# Exercise: finding a target minimum direct gap among crystals of three elements

Using FLEUR with LDA, we calculate the minimum direct gap of 11 crystals of three elements, one at a time, looking for a value of 3.845 eV within 0.050 eV. Each crystal structure was first relaxed with r2SCAN+D3(BJ), and the calculations were then performed on the relaxed structures. We already know the mean atomic mass of all the candidates. The values are listed below.

| candidate | structure | mean atomic mass (u) |
|---|---|---|
| Bi2Sb4Te9 | P-3m1 | 136.89 |
| BiTeI | P3m1 | 154.49 |
| HfPtS4 | P-3m1 | 83.64 |
| HgPbS2 | R3m | 117.98 |
| WMoS4 | P-3m1 | 68.01 |
| WMoS4 | P-6m2 | 68.01 |
| Sn3Se4S2 | P3m1 | 81.79 |
| MgZnCl4 | P-4m2 | 38.58 |
| GaInSe2 | R3m | 85.62 |
| AuSbF4 | Cmmm | 65.79 |
| La2GeBr2 | R-3m | 102.05 |

Earlier results for crystals of three elements show that those with a higher mean atomic mass mostly have a smaller minimum direct gap, and we use this to guide the choice. The search begins with Bi2Sb4Te9, for which the result is 0.169 eV. Too low. A lower mean atomic mass should help, so MgZnCl4 is next, with a mean atomic mass of 38.58 u. It gives 3.858 eV. The target of 3.845 eV is met within the tolerance, so this is the crystal we wanted.